**Adjusting strain along [110] under uniaxial stress to reach a chosen minimum direct gap in Ba2TiSnO6 (P4/mmm)**

This search looks for the strain along [110] under uniaxial stress at which Ba2TiSnO6 (P4/mmm) reaches a minimum direct gap of 3.34 eV, within 0.01 eV. I ran the calculations with HSE06 in VASP. The crystal structures were relaxed beforehand with r2SCAN. Calculations can be carried out at 0, +1.5, +3 and +4.5 % and at no other setting.

I began with a run at 0 %, which gave 3.42 eV.

Because the first result was too high at the extreme setting, only one side of the range is left to search. I took +3 % next and obtained 3.25 eV.

The linear estimate from the two latest runs is +1.4 %. Taking the nearest setting, +1.5 %, I obtained 3.34 eV.

At +1.5 % I obtained 3.34 eV, which meets the target. In total I needed three runs.

Below I list the complete set of runs described so far, ordered as they were made.

```
strain (%)  minimum direct gap (eV)
0                              3.42
3                              3.25
1.5                            3.34
```